We look for the biaxial strain in the (001) plane at which PbTiO3 (P4mm) has a band gap of 3.266 eV, within 0.008 eV, using G0W0@LDA calculations in ABINIT. Each crystal structure had been relaxed with PBEsol beforehand. Calculations are available only at the following settings: -1, 0, +1 and +2 %.

A first calculation at +2 % yields 3.109 eV. Starting at an extreme setting gave a value below the target. The remaining candidates therefore all lie on one side, and 0 % is tried next. The result is 3.197 eV.

A straight line through the last two runs reaches the target at about -1.6 %. The nearest available setting is -1 %, which gives 3.264 eV. That falls within the tolerance, which ends the search. It took three runs in total.

The following table summarises each of these runs in the order in which they were made.

```
strain (%)  band gap (eV)
2                   3.109
0                   3.197
-1                  3.264
```